Target c-axis product of resistivity and mean free path for CuPt (R-3m), varying the pressure

For CuPt (R-3m), the pressure is varied until the c-axis product of resistivity and mean free path is 13.855 ×10⁻¹⁶ Ω m² within 0.030 ×10⁻¹⁶ Ω m². Each run is a PBEsol calculation in VASP. Calculations are available at 0, 3, 6, 9 and 12 GPa and at no other settings.

Starting at 0 GPa: 14.545 ×10⁻¹⁶ Ω m².

6 GPa comes next, because the first run, made at an extreme setting, gave too high a value and left settings on one side only. Result: 14.208 ×10⁻¹⁶ Ω m².

Following a straight line through the last two runs, about 12.3 GPa should hit the target. At 12 GPa, the nearest setting available, the result is 13.854 ×10⁻¹⁶ Ω m².

Close enough to 13.855 ×10⁻¹⁶ Ω m², and the search stops here.